For GeSn3S8 (single layer), the strain along a shortest lattice vector under uniaxial stress is sought that brings the electron affinity to 5.602 eV, within 0.010 eV, using PBEsol calculations in GPAW 26.7.0. The accessible settings are limited to 0, +1, +2 and +3 %.

The search starts at 0 %, which gives 5.463 eV.

Starting from an end of the range gave a value that was too low. All remaining settings lie on one side, and +2 % is next. The result is 5.599 eV. That result meets the target of 5.602 eV within the tolerance. The search stops after two runs.